Matching a wanted formation energy within a set of crystals that contain gallium

Among 15 crystals that contain gallium, one with a formation energy of −1.302 eV/atom, within 0.050 eV/atom, is sought. Calculations with PBE in VASP are run one candidate at a time.

We start from known values of the mean nearest-neighbour distance. Earlier calculations give them for all candidates, as listed below.

```json
[
  {"candidate": "Ga3SbAsP3", "structure": "Cm", "mean nearest-neighbour distance (Å)": 2.43},
  {"candidate": "Ga2InBi3", "structure": "P3m1", "mean nearest-neighbour distance (Å)": 2.82},
  {"candidate": "Ga6BiSbAs4", "structure": "P-4m2", "mean nearest-neighbour distance (Å)": 2.55},
  {"candidate": "Y6AlGaN8", "structure": "C2/m", "mean nearest-neighbour distance (Å)": 2.34},
  {"candidate": "Ga4InAs5", "structure": "Imm2", "mean nearest-neighbour distance (Å)": 2.51},
  {"candidate": "GaCuO2", "structure": "P6_3/mmc", "mean nearest-neighbour distance (Å)": 1.91},
  {"candidate": "AlGaIn8As4P6", "structure": "P1", "mean nearest-neighbour distance (Å)": 2.53},
  {"candidate": "GaCd6Bi", "structure": "R-3m", "mean nearest-neighbour distance (Å)": 3.02},
  {"candidate": "Al2Ga3InAs4N2", "structure": "Cm", "mean nearest-neighbour distance (Å)": 2.17},
  {"candidate": "Al2GaSb3", "structure": "P3m1", "mean nearest-neighbour distance (Å)": 2.69},
  {"candidate": "Al4GaIn2As7", "structure": "Imm2", "mean nearest-neighbour distance (Å)": 2.51},
  {"candidate": "GaCu", "structure": "P3m1", "mean nearest-neighbour distance (Å)": 2.60},
  {"candidate": "Ga3Au", "structure": "Pm-3n", "mean nearest-neighbour distance (Å)": 2.74},
  {"candidate": "Ga5InAs3P3", "structure": "P3m1", "mean nearest-neighbour distance (Å)": 2.43},
  {"candidate": "GaIn4AsP4", "structure": "Imm2", "mean nearest-neighbour distance (Å)": 2.54}
]
```

For crystals that contain gallium, earlier results link the mean nearest-neighbour distance and the formation energy. A larger mean nearest-neighbour distance mostly means a higher formation energy. The choice of candidates follows this rule.

The first candidate is GaCu. Its formation energy comes out at 0.034 eV/atom.

This is too high, so the next candidate has a smaller mean nearest-neighbour distance: GaCuO2, with 1.91 Å. It gives −1.322 eV/atom.

The result is close enough to the target of −1.302 eV/atom. This crystal is the answer, found after two runs.